Problem: which of 13 crystals that contain palladium has a density of 6.6 g/cm³, within 0.2 g/cm³? We calculate the density one candidate at a time, with SevenNet-l3i5 in SevenNet 0.13.0.

The following table lists the mean atomic mass of each candidate, which is known beforehand.

| candidate | structure | mean atomic mass (u) |
|---|---|---|
| MnFe2Pd5Pt4 | Pmmm | 123 |
| Cd7Pd3 | Im-3m | 111 |
| AuPdSn2 | P-3m1 | 135 |
| TiV3Co2Pd2Si4 | Pm | 54 |
| PdPt3SiGe3 | Pm | 117 |
| Pd2Pt2GeSn | Pmmm | 132 |
| Pd2Si | P6_3/mmc | 80 |
| NiPd2Sn | P4/mmm | 98 |
| Fe3Co10Pd | P3m1 | 62 |
| NiCuPd2Sn4 | C2/m | 101 |
| Pd4Si3Ge | Pm | 73 |
| Ni3Pd2RuSi3 | Amm2 | 64 |
| LiPd | WC type | 57 |

Earlier results for crystals that contain palladium show a trend. Those with a higher mean atomic mass mostly have a higher density. We use this to guide the choice.

Step 1: calculate Cd7Pd3. The result is 8.4 g/cm³. The result exceeds the target. The next candidate should have a lower mean atomic mass. We take Pd2Si, whose mean atomic mass is 80 u, and obtain 9.2 g/cm³. This is unexpected. The result for Pd2Si is further from the target, although its mean atomic mass pointed the other way. Other factors besides the mean atomic mass must matter. We carry on. We are above the target. We therefore move to a lower mean atomic mass. The candidate TiV3Co2Pd2Si4 has 54 u and gives 6.7 g/cm³. That is close enough to 6.6 g/cm³. This crystal is our answer.